The share of Hg replaced by Cd is varied until the band gap of MgHg2Te3 (I-4m2) lies within 0.05 eV of 0.47 eV. The band gap is obtained with PBE+D3(BJ) in GPAW 26.7.0. The geometries used here come from an earlier relaxation with r2SCAN. Only the settings 0, 25, 50, 75 and 100 % are available for calculation.

Run 1 is at 75 % and gives 0.91 eV. Too high a value results. A second run at 50 % is made to find the direction and gives 0.66 eV. The last two runs, joined by a straight line, point to about 31 %. The closest available setting, 25 %, gives 0.44 eV. This is within the tolerance. The search is complete.